Among 12 crystals that contain oxygen, we look for one whose minimum direct gap is 3.4 eV, allowing 0.1 eV. Each candidate's minimum direct gap is calculated in turn using PBEsol in VASP 6.6.1. We begin from the formation energies obtained in earlier calculations, shown for each candidate in the table that follows.

```
candidate,formation energy (eV/atom)
Ca3BPO3 (P6_3/mmc),-2.44
MgHfAl2O6 (Imm2),-3.12
HfSeO (half-Heusler),-1.49
MgSnO3 (Pnma),-2.14
KLaZr2O6 (Pmm2),-3.31
BaLaAlO4 (I4mm),-3.20
HfSiN2O (Cc),-1.95
BaSrPt2O6 (P-6m2),-1.58
Ca4SbPO (I4mm),-1.70
MnGa2O4 (spinel),-1.82
Mg4ZnO5 (I4/m),-2.54
Hf2TiGeO8 (P-42m),-3.07
```

Earlier results for crystals that contain oxygen show that those with a higher formation energy mostly have a smaller minimum direct gap, and we use this to guide the choice of the next candidate.

The first candidate is BaLaAlO4, whose minimum direct gap comes out at 2.8 eV.

That is too low, so the next candidate should have a lower formation energy: KLaZr2O6, with -3.31 eV/atom, which gives 3.4 eV.

This crystal satisfies the target of 3.4 eV, which ends the search.